Which strain along [100] under uniaxial stress gives GeSnO4 (Cmmm) a band gap of 1.767 eV, within 0.020 eV? This is found by calculation, with LAK in VASP 6.6.1. Geometries come from an earlier relaxation with PBEsol. The available settings are 0, +1.5, +3 and +4.5 %, and no others.

The first run, at 0 %, gives 2.089 eV. +3 % comes next and gives 1.865 eV. The opening run, made at the end of the range, came out too high, which left only one direction to search. On a linear estimate the target lies at about +4.3 %. The nearest setting that can be used is +4.5 %. It gives 1.766 eV. This lies close enough to the target of 1.767 eV, and the search stops after three runs.